Density of AlGaIn2As4 (Pm) as a function of biaxial strain in the (100) plane

For AlGaIn2As4 (Pm), the biaxial strain in the (100) plane is sought at which the density equals 4.767 g/cm³, with a tolerance of 0.020 g/cm³. The values are obtained from calculations with PBE in VASP. Calculations can be performed only at the following settings: -3, -1.5, 0, +1.5 and +3 %.

At 0 %, the first run produces a value of 4.890 g/cm³. The result so far is too high. The relation that stretching a crystal usually lowers its density determines the side on which the search continues, and the calculation at +3 % yields 4.669 g/cm³. A linear estimate based on the last two results places the target near +1.7 %. The run is therefore made at +1.5 %, the closest available setting, and yields 4.778 g/cm³. This agrees with the target within the tolerance, so no further calculation is required.